Using PBE in VASP, we search for the pressure at which the volume per atom of Mn3FeGe4 (R3) comes to 12.938 Å³, allowing a deviation of 0.020 Å³. The calculations cover only the settings 0, 2, 4 and 6 GPa.

A first calculation at 0 GPa returns 13.281 Å³. So far the value is too high. Given that pressure lowers the volume per atom, the search turns to 2 GPa, where the calculation yields 13.105 Å³. A straight line through the two latest runs meets the target near 3.9 GPa. The closest setting on offer is 4 GPa. It returns 12.945 Å³. The result is close enough to the target of 12.938 Å³, so no further run is needed.